Goal: find among 12 crystals that contain tellurium one with a band gap of 0.5 eV within 0.1 eV. Candidates are calculated one after another using HSE06 in VASP 6.6.1. The following table gives the formation energy of each candidate. All values come from earlier calculations.

\begin{tabular}{lrr}
\hline
candidate & structure & formation energy (eV/atom) \\
\hline
In2Cu2Te3S & C2 & -0.46 \\
PdTe & NiAs type & -0.48 \\
Zn2TeSe & P-4m2 & -0.72 \\
CdTe & P6\_422 & -0.47 \\
AlGa3Te2Se2S2 & P1 & -0.73 \\
SnPb3Te4 & Pm-3m & -0.41 \\
Ga2TeS2 & I4\_1md & -0.68 \\
KLiMgTe2 & I-4m2 & -1.17 \\
Al2TeSeS & Cc & -0.94 \\
BeHg2PbTe4 & R3m & -0.23 \\
AlAgTe2 & P3m1 & -0.36 \\
Pb2TeSe & C2/m & -0.53 \\
\hline
\end{tabular}

Known trend for crystals that contain tellurium: as formation energy rises, band gap mostly falls. The choice of candidates follows this.

Starting candidate: Zn2TeSe, with 2.0 eV. The result is above the target. SnPb3Te4 has a higher formation energy (-0.41 eV/atom) and is tried next. It gives 0.4 eV. This is the crystal that was looked for. The search ends here.